**Which biaxial strain in the (001) plane gives Ga2SbP (P-4m2) the mean nearest-neighbour distance we want**

The question is at which biaxial strain in the (001) plane the mean nearest-neighbour distance of Ga2SbP (P-4m2) reaches 2.5095 Å, within 0.0020 Å. I answered it with PBEsol calculations in CP2K. Any run would have to use one of 0, +1, +2 and +3 %.

I started at 0 %. That gives 2.4760 Å. The current value is too low. The relevant fact here is that stretching a crystal usually moves its atoms apart. Following it, the next setting is +2 %. That run gives 2.4987 Å. From the last two runs, a linear estimate gives about +3.0 %. The closest available choice is +3 %. The result there is 2.5091 Å. This is close enough to 2.5095 Å. The search ends after three runs.